We are looking for a crystal with a maximum zone-centre phonon frequency without LO shift of 450.5 cm⁻¹, within 40.0 cm⁻¹, among 10 crystals that contain tin. The maximum zone-centre phonon frequency without LO shift of each candidate is calculated with PBE in SIESTA, one by one. The table below collects the mean nearest-neighbour distance of each candidate, taken from earlier calculations.

```
candidate             mean nearest-neighbour distance (Å)
BaGaSnH (P3m1)                                       2.25
CaGaSnH (P3m1)                                       2.18
SnO2 (I4_1/amd)                                      2.11
Ca2Sn (antifluorite)                                 3.28
ZnSnO2 (P3m1)                                        2.09
Ni2AuSn (Heusler)                                    2.70
SnPbBi2O6 (R-3)                                      2.23
GeSn (zinc blende)                                   2.71
GeSn2C (P-4m2)                                       2.41
SrGaSnH (P3m1)                                       2.22
```

Previous results give us a rule of thumb for crystals that contain tin. When their mean nearest-neighbour distance is larger, their maximum zone-centre phonon frequency without LO shift is mostly lower, and this guides the choice.

Our first calculation, for Ni2AuSn, gives 181.2 cm⁻¹. The result is below the target, so we turn to a crystal with a smaller mean nearest-neighbour distance, namely GeSn2C (2.41 Å), which gives 449.0 cm⁻¹. This crystal fits the target of 450.5 cm⁻¹, and the search ends here.